Here we search for the pressure that gives ZnS (zinc blende) a phonon-limited electron mobility at 300 K of 497 cm²/(V s), within 1 cm²/(V s). Each run is a calculation with PBEsol in Quantum ESPRESSO 7.5. For the mobility, the bands were fitted to HSE06 in VASP, and the electron–phonon couplings come from a GGA in Quantum ESPRESSO. We can only run the calculations at the following settings: 0, 2.5, 5 and 7.5 GPa. Values in between are not available.

At 0 GPa, the first calculation gives 458 cm²/(V s). Here is what we know so far: the first run used the end of the range, and its value is too low. The remaining settings all lie on one side of it. Trying 5 GPa next, we get 494 cm²/(V s). Good direction, but not enough. We try 7.5 GPa, further on, which gives 497 cm²/(V s). Good, that lies within the tolerance of the target value. The search ends here.